The band gap of CsAu (CsCl type) should come to 0.360 eV (tolerance 0.020 eV). The pressure is varied, and each setting is calculated with PBEsol in VASP. Runs can be done only at 0, 2, 4 and 8 GPa.

Run 1, at 2 GPa, yields 0.607 eV. The value is above the target. To learn the direction, 0 GPa is tried next and gives 0.770 eV. The last two runs, joined by a straight line, put the target near 5.0 GPa. Next is 4 GPa, the nearest available, with 0.498 eV. The last step went the right way but not far enough. Further on, at 8 GPa, the value is 0.346 eV. Close enough to 0.360 eV. Stopped after four runs.